This search goes through 14 crystals that contain lanthanum one at a time, calculating the maximum zone-centre phonon frequency without LO shift with PBE in CP2K, until one reaches 369.9 cm⁻¹ within 20.0 cm⁻¹.

The table below gives the volume per atom of every candidate, taken from earlier calculations.

```
candidate,structure,volume per atom (Å³)
LaPd2Ge2,I4/mmm,20.09
LaNiAg,P-62m,21.50
K2LaScTe4,C2/m,36.54
La2AlPtGe2,Imm2,23.88
LaScO3,P-6m2,18.98
LaNbC2,P4/mmm,15.00
KLaCl4,R-3m,31.25
CsLaCl4,R-3m,34.99
LaAl2Ge2,P-3m1,23.04
LaPd2Si2,I4/mmm,18.62
LaRu4As12,Im-3,18.92
LaSe,rock salt,28.66
LaTiSO2,P4/mmm,15.39
LaSc2,cubic Laves,30.84
```

For crystals that contain lanthanum, earlier data show a lower maximum zone-centre phonon frequency without LO shift mostly accompanying a larger volume per atom. That trend informs which candidate comes next. The first candidate is LaSc2, and its maximum zone-centre phonon frequency without LO shift comes out as 146.6 cm⁻¹. As the result is below the target, the next candidate should have a smaller volume per atom. LaPd2Ge2, at 20.09 Å³, comes out at 209.1 cm⁻¹. The value falls short, so we pick LaNbC2, with a smaller volume per atom of 15.00 Å³. Result: 574.8 cm⁻¹. Linear estimate from the last two results: a volume per atom of about 17.85 Å³. The closest remaining candidate is LaPd2Si2, at 18.62 Å³, which gives 358.6 cm⁻¹. This is the crystal we were looking for, so the search stops here.